At which pressure does the lattice parameter b of Sr2HfSnO6 (C2/m) reach 5.74 Å, give or take 0.01 Å? Calculations with PBEsol in GPAW can answer that. The possible settings are 0, 4, 8 and 12 GPa. Runs at other values are not an option.

We start at 8 GPa and get 5.65 Å. Physics gives a clear hint here, since pressure usually shortens the lattice parameters. As the value so far is too low, the next step is 0 GPa, which yields 5.74 Å. This meets the target of 5.74 Å within the tolerance, so no further runs are needed. In all, the search took two runs.